Among 12 films with (110) faces, a crystal with an ionisation energy of 5.4 eV, within 0.1 eV, is sought. Candidates are calculated one after the other with PBE+D3(BJ) in CP2K 2026.2. Below, the candidates are listed together with their band gap, known from earlier calculations.

```
candidate,crystal structure,film,band gap (eV)
CuI(110),zinc blende,6.3 Å,0.866
AlAs(110),zinc blende,12.2 Å,1.065
Hg2TeSe(110),Pmc2_1,7.8 Å,0.660
CaHF(110),half-Heusler,5.7 Å,4.036
LiCl(110),rock salt,7.2 Å,5.117
ZnCdTeSe(110),–,"9 Å, Se at the surface",1.271
In2Si2O7(110),C2/m,15.4 Å,2.121
SiO2(110),rutile,11.9 Å,3.826
InP(110),zinc blende,8.4 Å,1.260
RbKIBr(110),P4/mmm,14.1 Å,4.097
InAs(110),zinc blende,8.6 Å,0.811
KF(110),rock salt,7.5 Å,4.622
```

For films with (110) faces, it is known from earlier results that a larger band gap mostly goes with a higher ionisation energy. Candidates are chosen with this in mind.

1. A first calculation was made for In2Si2O7(110), giving 7.4 eV.
2. Since the result was too high, Hg2TeSe(110) was chosen next for its smaller band gap of 0.660 eV. A value of 5.1 eV was obtained.
3. The linear estimate based on the last two results is a band gap of about 0.851 eV. Since CuI(110), with 0.866 eV, comes nearest among the remaining candidates, it was chosen, and 4.9 eV was found.
4. Contrary to the rule of thumb, CuI(110) gave a value further from the target, which shows that the band gap does not decide the matter alone. The search was then continued. To bring the result up, a candidate with a larger band gap is needed. The next calculation is for ZnCdTeSe(110), with a band gap of 1.271 eV, and gives 5.4 eV.

With this result, the crystal sought is identified, and the search is stopped.